Using UPET with PET-OMat-S, we search for the biaxial strain in the (001) plane at which the maximum zone-centre phonon frequency without LO shift of MnNi (CsCl type) equals 245.89 cm⁻¹ within 0.50 cm⁻¹. The set of available settings is limited to -2, -1, 0, +1 and +2 %.

Starting at 0 %, we obtain 242.72 cm⁻¹. This lies below the target, and one point alone does not tell us which way to move. At -2 % we obtain 248.72 cm⁻¹. A straight line through the last two runs reaches the target at about -1.1 %. The nearest available setting is -1 %, which gives 245.99 cm⁻¹. As this falls within the tolerance, we stop the search, having made three runs in total.